Our target is an electron affinity of 2.96 eV for MgZnSeS (P3m1), with a tolerance of 0.01 eV. The quantity to vary is the thickness of a film with (11-20) faces. Calculations are done with PBE0@PBE in GPAW 26.7.0. All crystal structures had been optimized with PBE before the calculations. Runs are possible only at the settings 6, 8.1, 10.1 and 12.1 Å.

Step 1: run at 6 Å. The value is 2.81 eV. A first result below the target at the outermost setting leaves only one direction open. The search therefore turns to 8.1 Å and finds 2.96 eV. That is close enough to 2.96 eV. No further run is needed.